Among 10 crystals of space group Imm2, one with a formation energy of -0.968 eV/atom is wanted. Results within 0.090 eV/atom count as a match. The formation energy comes from PBEsol calculations in VASP 6.6.1, done for one candidate after another.

The table below shows the known mean atomic mass of each candidate.

| candidate | mean atomic mass (u) |
|---|---|
| ScHfW2Mo2 | 131 |
| Al2In5As6P | 79 |
| Li2SiTe3 | 71 |
| V2SiSnO8 | 31 |
| SrZrFe2O6 | 39 |
| Y2Sc2GaIn2N7 | 48 |
| Ba2Ge3 | 99 |
| TaNbBi2 | 173 |
| Ga2InAsN2 | 60 |
| Mg2HgSeS2 | 65 |

Earlier results for crystals of space group Imm2 show a trend. Those with a higher mean atomic mass mostly have a higher formation energy. We use this to guide the choice.

The first crystal to be calculated is ScHfW2Mo2. It gives -0.064 eV/atom. The last result is above the target. So I looked for a lower mean atomic mass. Al2In5As6P has a mean atomic mass of 79 u and gives -0.251 eV/atom. This result is too high. So the next candidate should have a lower mean atomic mass. I chose Y2Sc2GaIn2N7, with a mean atomic mass of 48 u. It gives -1.041 eV/atom. The result lies within the tolerance. This crystal is the answer, found after three runs.